The band gap across sheets that contain phosphorus and the choice of a candidate

In this protocol the band gap of 9 sheets that contain phosphorus is calculated one crystal after the other with PBE+D3(BJ) in GPAW until one of them reaches 0.19 eV within 0.03 eV. Earlier calculations provide the mean nearest-neighbour distance for every candidate, and these values are collected in the table below.

```
candidate,form,mean nearest-neighbour distance (Å)
ZrPbPBr,2 layers,2.6591
SbPO4,2 layers,1.6340
AsP,single layer,2.3047
Ti2AsPCl2,single layer,2.4554
InCuP2Se6,single layer,2.3156
ZrPtP2F2,2 layers,2.1496
Hf2PS2Cl,2 layers,2.5328
InBiPBr,"turned 180°, Bi over Br",2.8309
Pt2PBr,2 layers,2.4576
```

For sheets that contain phosphorus, earlier results indicate that a larger mean nearest-neighbour distance mostly comes with a smaller band gap, so the next candidate is picked accordingly.

1. The first candidate is InCuP2Se6, for which the band gap comes out as 0.61 eV.
2. The result is above the target, so we continue with Ti2AsPCl2, a candidate with a larger mean nearest-neighbour distance (2.4554 Å), and obtain 0.67 eV.
3. The result for Ti2AsPCl2 moved away from the target, contrary to the rule of thumb, so the mean nearest-neighbour distance is evidently not the only factor. The search continues nonetheless. Because the last result is too high, we move to Hf2PS2Cl, whose mean nearest-neighbour distance of 2.5328 Å is larger. The calculation yields 0.18 eV.

The crystal therefore matches the target within the tolerance and is the one the search was looking for.